### Setting biaxial strain in the (010) plane to obtain a target in-plane stress for HfCd4SnO8 (P2/m)

The question was which biaxial strain in the (010) plane gave HfCd4SnO8 (P2/m) an in-plane stress of 2.5 GPa, within 0.2 GPa. It was answered with calculations using PBE in VASP. Only the settings -1, -0.5, +0.5 and +1 % were available for the runs.

The first run, at -1 %, gave -2.6 GPa. The run left the value too low. As more stretching needs more tensile stress, the setting was moved to +0.5 %, and the result was 1.2 GPa.

A linear estimate from the last two runs put the target at about +1.01 %, so the next run was made at the nearest available setting, +1 %. It gave 2.4 GPa. This met the tolerance, and no further runs were needed. In total, three runs were made.